Among 9 crystals of the CsCl type, we look for one whose density comes to 13.60 g/cm³, allowing 0.30 g/cm³ either way. We calculate the density with WC in SIESTA, one crystal at a time.

For each candidate, the mean atomic mass is already available. The table below lists it.

```
candidate	mean atomic mass (u)
LiPt	101.0
FeRh	79.4
YMg	56.6
VMn	52.9
TaPt	188.0
NbPt	144.0
TiAu	122.4
TiMo	71.9
VPt	123.0
```

Earlier calculations on crystals of the CsCl type show a trend that guides our choice: crystals of this kind with a higher mean atomic mass mostly have a higher density. We begin the search with YMg. The result is 3.54 g/cm³. Too low, so next comes NbPt with a higher mean atomic mass of 144.0 u, giving 14.33 g/cm³. If we draw a straight line through the last two results, it reaches the target at a mean atomic mass of roughly 138.1 u. The closest remaining candidate is VPt (123.0 u), which gives 13.79 g/cm³. The calculation for VPt gives 13.79 g/cm³, which is close enough to 13.60 g/cm³. We are done after three runs.